The target is a minimum direct gap of 2.057 eV for GaSe (single layer), within 0.020 eV, and the setting to be found is the strain along the line at right angles to a shortest lattice vector under uniaxial stress. All runs use PBE in GPAW. The available settings are limited to -3, -1.5, 0, +1.5 and +3 %, and no runs are possible between or beyond them.

We start at 0 %, which gives 1.926 eV.

This is too low, and one run alone does not show which way to go, so a second run is made at -1.5 %. It gives 2.046 eV.

The run at -1.5 %, with 2.046 eV, meets the target of 2.057 eV. This took two runs in total.